The aim is to identify, among 8 crystals of space group Pmm2, a crystal whose band gap is 0.588 eV within 0.060 eV. Candidates are calculated sequentially with PBE+U, using SIESTA 5.4.2. Geometries were taken from a prior relaxation with PBE. The following table lists the mean atomic mass, already known, for each candidate.

| candidate | mean atomic mass (u) |
|---|---|
| HfTiPb2O6 | 73.7 |
| Ba2TiSnO6 | 53.7 |
| ZrTiPb2O6 | 64.9 |
| TiSnPb2O6 | 67.7 |
| HfTiPb2Se6 | 111.5 |
| HfTiPb2S6 | 83.3 |
| Ca2TiSnO6 | 34.3 |
| Sr2TiSnO6 | 43.8 |

Earlier results for crystals of space group Pmm2 show that those with a higher mean atomic mass mostly have a smaller band gap. This guides the choice of candidates.

Starting with ZrTiPb2O6, the calculated band gap is 2.393 eV.

With the value too high, the next choice is HfTiPb2Se6, whose mean atomic mass of 111.5 u is higher. The calculation gives 0.606 eV.

This meets the target within the tolerance, and the crystal sought is thus identified.